### Tuning the uniaxial stress of Sr2HfO4 (I4/mmm) by varying the strain along [100] under uniaxial stress

We look for the strain along [100] under uniaxial stress that brings the uniaxial stress of Sr2HfO4 (I4/mmm) to -3.709 GPa, with a tolerance of 0.500 GPa, using PBE calculations in VASP. Calculations can only be run at the following settings: -2, -1, +1 and +2 %.

A first run at -2 % yields -5.189 GPa.

At this stage the value is too low. We know that more stretching needs more tensile stress, so we move to +1 % and obtain 2.214 GPa.

A straight line through the last two runs reaches the target at about -1.4 %. The nearest available setting is -1 %, which gives -2.460 GPa.

No available setting meets the target. The results for the neighbouring settings -2 % and -1 % bracket -3.709 GPa, yet both lie outside the tolerance. The best we can do is -1 %, which gives -2.460 GPa, and linear interpolation puts the target at roughly -1.5 %.

All of the runs mentioned in this section are set out in the table below, in order of when they were carried out.

| strain (%) | uniaxial stress (GPa) |
|---|---|
| -2 | -5.189 |
| 1 | 2.214 |
| -1 | -2.460 |